The task is to find the biaxial strain in the (001) plane at which Co4NiSi10 (Immm) has a density of 5.180 g/cm³, allowing a deviation of 0.009 g/cm³. To do so, we perform calculations with r2SCAN in VASP. In the present case, a calculation can be run at -1.6, -0.8, 0, +0.8 and +1.6 % only.

A first calculation is made at 0 %. The result is 5.075 g/cm³.

Our result is too low, and we use what is known to decide the next step. As stretching a crystal usually lowers its density, the appropriate setting is −0.8 %. With it we obtain 5.124 g/cm³.

The last two runs define a straight line, which crosses the target at approximately −1.71 %. At the nearest available setting, −1.6 %, we obtain 5.177 g/cm³.

This is within the tolerance of the target, so the search ends here after three runs.